This section looks for a crystal among 16 crystals of space group P2_1 whose minimum optical phonon frequency is 80.1 cm⁻¹, give or take 6.0 cm⁻¹. Candidates are calculated one by one with PET-OMat-S in UPET.

The table below summarizes what earlier calculations give for the bulk modulus of each candidate.

```
candidate  bulk modulus (GPa)
LiAgSe                     35
CoAsP                     148
Mn2AlP                    128
MnCrAlSb                  115
PdIrGe2                   150
Co2SbAsS2                 124
GaRu2Bi                   137
Fe2SiGe                   176
Pd2Sb2PBr                  81
CoMoGe2                   158
CsBiP2Se6                  10
CoRuSiGe                  173
Al2GaSbN2                 113
VMnSi2                    167
WMoO6                      63
WSeO6                      69
```

Earlier work on crystals of space group P2_1 suggests a helpful rule for them: where the bulk modulus is higher, the minimum optical phonon frequency is mostly higher as well. This guides the choice.

Our first calculation, for GaRu2Bi, yields 60.9 cm⁻¹. That is too low, so we turn to a crystal with a higher bulk modulus: PdIrGe2, whose bulk modulus is 150 GPa. It gives 65.2 cm⁻¹. Since the result is below the target, the next candidate should have a higher bulk modulus. We pick VMnSi2 (167 GPa), which gives 163.3 cm⁻¹. Since the result is above the target, the next candidate should have a lower bulk modulus. We pick CoMoGe2 (158 GPa), which gives 98.9 cm⁻¹. The search ended without a match. Going by the results so far and the rule that guided the search, the wanted crystal should have a bulk modulus between 150 GPa and 158 GPa, but none of the untried candidates falls in that range. The closest result was that of PdIrGe2, at 65.2 cm⁻¹.